**Searching crystals of three elements for a target maximum atomic spin moment**

The search asks which of 13 crystals of three elements has a maximum atomic spin moment of 2.973 μB, within 0.200 μB. The maximum atomic spin moment is calculated with PBE in GPAW, one candidate at a time.

Earlier calculations supply the volume per atom of the candidates, and the table below gathers these values.

| candidate | structure | volume per atom (Å³) |
|---|---|---|
| Mn2NiPt | I4/mmm | 13.93 |
| RbMnF3 | cubic perovskite | 16.03 |
| GeFe2O4 | spinel | 10.88 |
| Mn2AlW | Heusler | 12.85 |
| VCo2Sn | Heusler | 13.64 |
| ZnCo3N | Pm-3m | 10.56 |
| MnFeB8 | C2/m | 7.35 |
| MnCoRh6 | P-6m2 | 13.69 |
| NbCo6Mo | P4/mmm | 11.79 |
| Mn3CdSe4 | P3m1 | 26.88 |
| HfCrGa4 | Pmmm | 16.95 |
| KTiH3 | cubic perovskite | 12.65 |
| LuFe2B2 | I4/mmm | 11.12 |

Earlier results for crystals of three elements show that those with a larger volume per atom mostly have a larger maximum atomic spin moment, and this guided the choice of candidates.

The search begins with VCo2Sn, and the calculation gives 1.047 μB. The value falls short, so RbMnF3 is calculated next, as its volume per atom of 16.03 Å³ is larger. This gives 4.480 μB. According to a linear estimate based on the last two results, a volume per atom of about 14.98 Å³ should meet the target. Of the remaining candidates, Mn2NiPt lies closest at 13.93 Å³, and the calculation returns 3.605 μB. The result is too high. A crystal with a smaller volume per atom is chosen next, namely MnCoRh6, with 13.69 Å³, and the calculation gives 2.950 μB. That result matches the target of 2.973 μB, so this crystal is the one that was sought.